## Tuning the minimum direct gap of ZnF2 (rutile) by biaxial strain in the (001) plane

The aim is to find the biaxial strain in the (001) plane that brings the minimum direct gap of ZnF2 (rutile) to 3.435 eV, to within 0.005 eV. Each run is a calculation with PBEsol in Quantum ESPRESSO 7.5. Structural relaxation was done beforehand with PBE, a different method from that of the calculations themselves. Calculations are available only at 0, +0.8, +1.6 and +2.4 %.

The first run, at 0 %, gives 3.371 eV. At the first setting, which lies at the edge of the range, the value was too low. The search continues on the only side left, with +1.6 %, and the result is 3.435 eV. Since the value is now within the tolerance, no further runs are needed. The search took two runs in all.